### The electron affinity of LiCl (rock salt) as a function of thickness of a film with (110) faces

We searched for the thickness of a film with (110) faces that brings the electron affinity of LiCl (rock salt) to 1.36 eV within 0.01 eV, calculating each setting with MS2 in GPAW. All structures were relaxed with r2SCAN before these calculations. The available runs are restricted to 3.6, 5.4, 7.2 and 9 Å, and intermediate settings were not computed.

At 5.4 Å, the starting point, the result is 1.46 eV. Since the value is too high and one run cannot tell which way to go, we checked 9 Å as well and found 1.31 eV. With the target between the values at 5.4 Å and 9 Å, we tried 7.2 Å, between the two, which yields 1.36 eV. The result falls within the tolerance, so no further runs are needed. In total the search took three runs.